Search among crystals of space group Pmm2 for a given Young's modulus

11 crystals of space group Pmm2. Looking for a Young's modulus of 278 GPa (within 9 GPa). One calculation per candidate, SevenNet-l3i5 in SevenNet. Volume per atom of the candidates, from earlier calculations:

| candidate | volume per atom (Å³) |
|---|---|
| TaMoC2 | 10.9 |
| MnFe2Ni5Pd4 | 12.7 |
| Mg3Mn2Cd3O8 | 11.6 |
| Au3Pd3Sn2 | 18.0 |
| AlNi2Cu3AgSn | 13.8 |
| Fe2Ni2Pd3Pt | 13.6 |
| Zr2HfVN4 | 11.4 |
| Cu3Ag3Sn2 | 17.1 |
| Cu3Pd3Sn2 | 15.6 |
| Al3GaSb2As2 | 27.1 |
| Ag3Pd3Sn2 | 17.7 |

We pick using a trend seen before in crystals of space group Pmm2. Those with a larger volume per atom mostly have a lower Young's modulus. The trend is not assumed beyond crystals of space group Pmm2.

1. Run 1 is TaMoC2. Its Young's modulus comes out at 373 GPa.
2. The value is too high. With a larger volume per atom of 13.8 Å³, AlNi2Cu3AgSn is next and gives 96 GPa.
3. Linear estimate: volume per atom near 11.9 Å³. Nearest remaining candidate is Mg3Mn2Cd3O8, at 11.6 Å³. Got 149 GPa.
4. Under target, so smaller volume per atom next. Candidate Zr2HfVN4, volume per atom 11.4 Å³. Result: 281 GPa.

This crystal is the one we wanted. Search done after four runs.